## Search for the biaxial strain in the (0001) plane that sets the volume per atom of Ru3SiGe4 (P3m1)

At what biaxial strain in the (0001) plane does the volume per atom of Ru3SiGe4 (P3m1) reach 17.254 Å³, within 0.020 Å³? Calculations with r2SCAN in VASP 6.6.1 are used to answer this. Calculations are available only at -2.25, -1.5, -0.75 and 0 %.

We start at -0.75 %, which gives 17.527 Å³. Given that stretching a crystal usually gives it more volume and that the present value is too high, the next run uses -1.5 %. Its result is 17.387 Å³. A linear estimate from the last two runs places the target near -2.21 %. The closest setting that can be run is -2.25 %, and it gives 17.255 Å³. This run is within the tolerance, and the search concludes after three runs.